We are given 16 crystals of space group Pmmm and need one with a maximum zone-centre phonon frequency without LO shift of 195 cm⁻¹, to within 30 cm⁻¹. Candidates are calculated one by one using PET-OMAD-S in UPET. Before starting, we collect the mean nearest-neighbour distance of each candidate from earlier calculations in a table.

\begin{tabular}{lr}
\hline
candidate & mean nearest-neighbour distance (Å) \\
\hline
Hf7VSi8 & 2.6598 \\
Hf3TiC4 & 2.2483 \\
MoSnO4F2 & 1.9006 \\
Ta3VC4 & 2.1629 \\
LiLaSnP2 & 2.6755 \\
Ge4Se3S & 2.7323 \\
Cu3TeC & 2.0922 \\
ZrTaSiGe & 2.6381 \\
ZrNb7N8 & 2.1820 \\
Cd3Ni3Au2 & 2.6989 \\
ZrTi7Si8 & 2.6319 \\
Ta2NbWGe8 & 2.7247 \\
HfTaSiGe & 2.6323 \\
CaZn2SbN & 2.3244 \\
HfMoO4F2 & 1.9136 \\
TiTaSiGe & 2.5730 \\
\hline
\end{tabular}

Here we rely on earlier results for crystals of space group Pmmm, in which a larger mean nearest-neighbour distance mostly goes together with a lower maximum zone-centre phonon frequency without LO shift. To start, we take ZrTaSiGe, which gives 352 cm⁻¹. To bring the value down, Ge4Se3S is calculated (mean nearest-neighbour distance 2.7323 Å, larger): 181 cm⁻¹. That result matches the target of 195 cm⁻¹, and the search stops after two runs.